## Determination of the pressure at which GaAlP2 (P3m1) attains a given mean nearest-neighbour distance

The mean nearest-neighbour distance of GaAlP2 (P3m1) is to be brought to 2.3829 Å, with a tolerance of 0.0010 Å, by varying the pressure. All values are obtained from PBE calculations in SIESTA 5.4.2. Calculations can be carried out at the following settings only: 0, 0.5, 1 and 2 GPa.

A first run is made at 0.5 GPa, and a value of 2.3859 Å is obtained. It is known that pressure usually brings the atoms closer together. With the current value too high, the setting is therefore moved to 2 GPa, and 2.3719 Å is obtained.

From a linear estimate based on the last two results, the target should be reached near 0.82 GPa. The run is therefore made at 1 GPa, the closest setting available, and 2.3810 Å is obtained. The target 2.3829 Å lies between the results for the neighbouring settings 0.5 GPa and 1 GPa, but neither result falls within the tolerance. The closest is obtained with 1 GPa, namely 2.3810 Å. A straight line between the two results reaches the target at about 0.81 GPa.

The runs are collected in the following table, in the order in which they were made.

| pressure (GPa) | mean nearest-neighbour distance (Å) |
|---|---|
| 0.5 | 2.3859 |
| 2 | 2.3719 |
| 1 | 2.3810 |